# Selection among crystals of space group I-4 by minimum direct gap

This memo records a search among 10 crystals of space group I-4 for a minimum direct gap of 1.7 eV within 0.1 eV, calculating one candidate at a time with PBEsol in GPAW 26.7.0. Candidate mean nearest-neighbour distances from earlier calculations are tabulated below.

| candidate | mean nearest-neighbour distance (Å) |
|---|---|
| AlPS4 | 2.097 |
| AlNO4 | 1.439 |
| Li2GePbS4 | 2.370 |
| NaLiGa2Te4 | 2.692 |
| Ca2TiGeN4 | 2.018 |
| AlPSe4 | 2.260 |
| ZnCu2SiSe4 | 2.352 |
| Zr2HfTiO8 | 1.975 |
| Zr2HfSnSe8 | 2.621 |
| YGaCu2S4 | 2.338 |

The choice of candidate follows a trend seen in earlier results for crystals of space group I-4. There, a larger mean nearest-neighbour distance mostly comes with a smaller minimum direct gap.

AlNO4 is calculated first. Its minimum direct gap is 6.5 eV. Since the value exceeds the target, Li2GePbS4 is chosen next for its larger mean nearest-neighbour distance of 2.370 Å. Result: 1.7 eV. Result accepted: Li2GePbS4, with 1.7 eV. This meets the target of 1.7 eV after two runs.